Which of 10 crystals of space group Imma has a minimum direct gap of 0.893 eV, within 0.200 eV? The minimum direct gap is calculated with PBEsol in ABINIT 10.8.3, one candidate at a time. Each candidate's volume per atom, as found in earlier calculations, appears in the table below.

```
candidate	volume per atom (Å³)
MgGaInO4	11.632
SrTiO3	11.734
Cd2SnO4	13.944
Ca2SnO4	14.514
PtSnSe4	25.059
MgScGaO4	11.136
Mg2SnO4	11.621
SrHfO3	13.402
YAlO3	10.045
MgAlGaO4	9.958
```

Earlier results for crystals of space group Imma show that those with a larger volume per atom mostly have a smaller minimum direct gap. This guides the choice among the candidates.

1. The calculation for YAlO3 comes first and yields 4.373 eV.
2. The value is too high. With a larger volume per atom of 14.514 Å³, Ca2SnO4 is next and gives 2.580 eV.
3. Too high, so the search moves to a larger volume per atom. The choice is PtSnSe4, with 25.059 Å³, which gives 0.252 eV.

No untried candidate has a volume per atom between 14.514 Å³ and 25.059 Å³, the range in which the results and the search rule place the wanted crystal. The search therefore stops without a find. Of the crystals computed, PtSnSe4 came closest, at 0.252 eV.